Identification of a crystal with a prescribed Young's modulus among crystals that contain niobium

A Young's modulus of 135.40 GPa, within 10.00 GPa, is sought among 17 crystals that contain niobium. For this purpose, the candidates are calculated individually with UPET at the PET-OMat-S level. The formation energy of each candidate, known from earlier calculations, is listed in the following table.

```
candidate    structure  formation energy (eV/atom)
NbSnH4            R-3m                      0.1536
Hf2Nb3N5         P-6m2                     -1.2710
Nb2VSi6           C222                     -0.4988
Ta2Nb2V2C5N         Pm                     -0.2065
HfNbSi2C4         P3m1                      0.0501
Nb3Sb            Pm-3n                     -0.2559
TaNbRu6         P4/mmm                     -0.1395
Zr2TaNbN4        P-6m2                     -1.4276
TaNbV2CN3         P4mm                     -0.8596
NbWMo2Si2C2       P3m1                     -0.1537
HfNbSiC            R3m                     -0.5827
TiNbCoRu          P4mm                     -0.3404
TaNbCoRu5         Pmm2                     -0.1419
Zr2Hf2NbN5          Cm                     -1.6571
Ta2Nb3            R-3m                     -0.0015
Hf2TiNbN4         Pmmm                     -1.5871
TiNbCu          P4/nmm                     -0.0781
```

Candidates were chosen with reference to earlier results for crystals that contain niobium, which show that a higher formation energy mostly goes with a lower Young's modulus.

1. For NbSnH4, the first candidate, the Young's modulus is calculated to be 51.46 GPa.
2. As the value falls short of the target, a candidate with a lower formation energy is chosen, namely Nb3Sb (-0.2559 eV/atom), which yields 141.85 GPa.

This is within the tolerance of the target, 135.40 GPa, and this crystal is therefore identified as the one sought. The search ended after two runs.